Which of 13 crystals that contain lead has a formation energy of -1.31 eV/atom, within 0.10 eV/atom? The formation energy is calculated with PBE+U in VASP 6.6.1, one candidate at a time.

Earlier calculations give the volume per atom of each candidate, listed in the table below.

```json
[
  {"candidate": "KCoPbO4", "structure": "Pnma", "volume per atom (Å³)": 17.68},
  {"candidate": "Eu2TbCo3Pb", "structure": "Cmcm", "volume per atom (Å³)": 23.24},
  {"candidate": "Hf4Ni3PbO12", "structure": "Pm", "volume per atom (Å³)": 12.14},
  {"candidate": "LaV2PbO6", "structure": "Cmmm", "volume per atom (Å³)": 12.39},
  {"candidate": "Mn4Cr3PbO12", "structure": "Im-3", "volume per atom (Å³)": 10.77},
  {"candidate": "CoPb2F6", "structure": "Cmce", "volume per atom (Å³)": 16.44},
  {"candidate": "Mn3Pb2O9", "structure": "Cc", "volume per atom (Å³)": 13.74},
  {"candidate": "FePbBO4", "structure": "Pnma", "volume per atom (Å³)": 13.20},
  {"candidate": "BaLi4Eu2Pb8", "structure": "C2/m", "volume per atom (Å³)": 29.60},
  {"candidate": "Fe2PbO3", "structure": "P2_1/m", "volume per atom (Å³)": 17.30},
  {"candidate": "V3CrPb4O13", "structure": "R3m", "volume per atom (Å³)": 13.03},
  {"candidate": "NiAgPbO4", "structure": "Imma", "volume per atom (Å³)": 13.47},
  {"candidate": "Eu3Ag6Pb5", "structure": "Pmmn", "volume per atom (Å³)": 26.66}
]
```

For crystals that contain lead, earlier results suggest that the formation energy tends to be higher when the volume per atom is larger. We let this guide the search. Starting with Eu3Ag6Pb5, we find a formation energy of -0.24 eV/atom. Too high. We therefore choose KCoPbO4, whose volume per atom is smaller (17.68 Å³), and find -1.36 eV/atom. This is the crystal we were looking for, so the search ends after two runs.